## Selecting by maximum zone-centre phonon frequency without LO shift among crystals of three elements

In this section I look among 16 crystals of three elements for one whose maximum zone-centre phonon frequency without LO shift is 190.2 cm⁻¹, to within 20.0 cm⁻¹. Each candidate was calculated in turn with PET-OMAD-S, using UPET 0.3.1.

I begin with the volume per atom of the candidates, known from earlier calculations and given in the table below.

```
candidate              volume per atom (Å³)
W2Si3C5 (I-4m2)                      11.316
K2GeAs2 (Ibam)                       30.269
HfV3Si8 (Amm2)                       13.519
AlCuW (Imma)                         13.227
ScCuSn (half-Heusler)                19.361
Si4Ge5Sn (R3m)                       22.545
TaNbC2 (P4/nmm)                      10.986
ZrMoO4 (P2_1)                        10.813
Li3AsTe4 (I-42m)                     29.548
TaNb3Bi4 (Pmm2)                      22.435
Zr3CN2 (C2/m)                        12.101
CaInGe (P-62m)                       23.945
WPbSe4 (I4_1/a)                      27.881
TiVGa5 (Pmc2_1)                      15.426
Y2InN3 (Immm)                        13.750
TiPdSi2 (Pmc2_1)                     14.465
```

My choice is guided by earlier results for crystals of three elements, in which those with a larger volume per atom mostly show a lower maximum zone-centre phonon frequency without LO shift.

A first calculation, for Zr3CN2, gives 588.5 cm⁻¹. The result is above the target. Moving to a larger volume per atom, I took CaInGe, at 23.945 Å³, which gives 190.3 cm⁻¹. That matches the target of 190.2 cm⁻¹, and the search among the crystals is complete.